Electron affinity among films that contain oxygen

Among 9 films that contain oxygen, one with an electron affinity of 4.4 eV, within 0.1 eV, was sought. Candidates were calculated one after another with r2SCAN, using VASP 6.6.1. Structural relaxation had been done beforehand with PBE.

The band gap of each candidate, known from earlier calculations, was as follows.

<table>
<tr><th>candidate</th><th>crystal structure</th><th>film</th><th>band gap (eV)</th></tr>
<tr><td>LiGaO2(110)</td><td>P4/mmm</td><td>4.2 Å</td><td>1.8</td></tr>
<tr><td>VAlO4(100)</td><td>I-4m2</td><td>7.4 Å</td><td>1.6</td></tr>
<tr><td>SrCO3(001)</td><td>Pnma</td><td>12.7 Å</td><td>4.4</td></tr>
<tr><td>CaO(110)</td><td>rock salt</td><td>6.8 Å</td><td>2.7</td></tr>
<tr><td>Bi2SeO2(101)</td><td>I4/mmm</td><td>3.7 Å</td><td>1.9</td></tr>
<tr><td>MgHf2O5(001)</td><td>Cmcm</td><td>10.5 Å</td><td>4.2</td></tr>
<tr><td>Na4IrO4(001)</td><td>I4/m</td><td>4.8 Å</td><td>1.3</td></tr>
<tr><td>HfSiO4(110)</td><td>F-43m</td><td>11.7 Å</td><td>1.2</td></tr>
<tr><td>Al4GeO8(001)</td><td>C2/m</td><td>7.6 Å</td><td>2.2</td></tr>
</table>

The choice of candidates followed earlier results for films that contain oxygen, in which a larger band gap mostly came with a smaller electron affinity. The first candidate was MgHf2O5(001), whose electron affinity came out as 1.5 eV. Since the value fell short of the target, the next candidate was CaO(110), with a smaller band gap of 2.7 eV. Its result was 1.1 eV. The result for CaO(110) moved away from the target, against the rule of thumb, so the band gap was not all that counted. A candidate with a smaller band gap was needed because the result was too low. HfSiO4(110), with 1.2 eV, gave 4.5 eV. With this result the crystal sought was found, and no further candidates were calculated.